We look for the strain along [100] under uniaxial stress at which ZrHfNbN3 (Imm2) has a uniaxial stress of 3.5 GPa. A deviation of up to 0.5 GPa is accepted. Each run is a PET-MAD-S 1.6 calculation with UPET. Runs can be done at -2, -1, +1 and +2 % and nowhere else. Any answer has to come from one of these settings.

The search begins at +1 %, with a result of 2.3 GPa. The search stands at a value that is too low. It is known that more stretching needs more tensile stress. Following that, the next setting is +2 %. It gives 4.6 GPa. The target of 3.5 GPa lies between the results for +1 % and +2 %. These two settings are neighbours. Neither result falls within the tolerance. The nearest is +2 %, at 4.6 GPa. A linear estimate puts the matching setting at about +1.5 %.